# HfTi3Si4 (Pm): biaxial strain in the (001) plane needed for a chosen density

Target: a density of 6.108 g/cm³ for HfTi3Si4 (Pm), within 0.010 g/cm³, to be reached by adjusting the biaxial strain in the (001) plane. Runs use PBEsol in the unnamed plane-wave code. Runs are possible only at -2, -1, 0, +1 and +2 %.

Run one is at 0 % and gives 5.976 g/cm³. Next run: −1 %, chosen because the value is too low and stretching a crystal usually lowers its density. It gives 6.043 g/cm³. A straight line through the last two runs reaches the target at about −2.0 %. The nearest available setting is −2 %, which gives 6.109 g/cm³. The search ends with this run, as the result lies within the tolerance.

Full run list, in order:

```
strain (%)	density (g/cm³)
0	5.976
-1	6.043
-2	6.109
```